**Selecting from crystals that contain sulfur by their band gaps**

This section searches 11 crystals that contain sulfur for a crystal with a band gap of 2.17 eV, to within 0.08 eV. Each candidate in turn is calculated in VASP with HSE06. For the structures themselves, a prior relaxation with PBE was used.

Each candidate's mean atomic mass is known beforehand and appears in the table below.

| candidate | mean atomic mass (u) |
|---|---|
| Tl3S3N (R3m) | 103.3 |
| Zn4CdTe2S3 (R3m) | 72.5 |
| KLiAu2S2 (Amm2) | 84.0 |
| Hf2TeS3 (Ima2) | 96.8 |
| Ba2SeS3 (P1) | 75.0 |
| Zn2CdS3 (I-4m2) | 56.6 |
| Pb3SeS2 (P-3m1) | 127.4 |
| KYS2 (R-3m) | 48.0 |
| CeSO (half-Heusler) | 62.7 |
| ZnBe2Cd3Se5S (P3m1) | 70.6 |
| BaSeS (Cc) | 82.8 |

In the search that follows, one guide is the trend seen earlier for crystals that contain sulfur: where the mean atomic mass is higher, the band gap is mostly smaller.

1. A first calculation, for Pb3SeS2, yields a band gap of 0.91 eV.
2. With the last value too low, Hf2TeS3 is taken next, as its mean atomic mass (96.8 u) is lower. The calculation yields 0.44 eV.
3. Here the rule of thumb fails, as the value for Hf2TeS3 has moved away from the target. Other factors besides the mean atomic mass must play a part, and further candidates are needed. Since the value falls short of the target, the search moves to Zn2CdS3, whose mean atomic mass of 56.6 u is lower. Its result is 2.67 eV.
4. According to a straight line through the two most recent results, the target corresponds to a mean atomic mass of about 65.6 u. Of the crystals not yet calculated, CeSO, with 62.7 u, lies nearest, and it gives 2.19 eV.

With this result inside the tolerance, the search among the crystals stops here.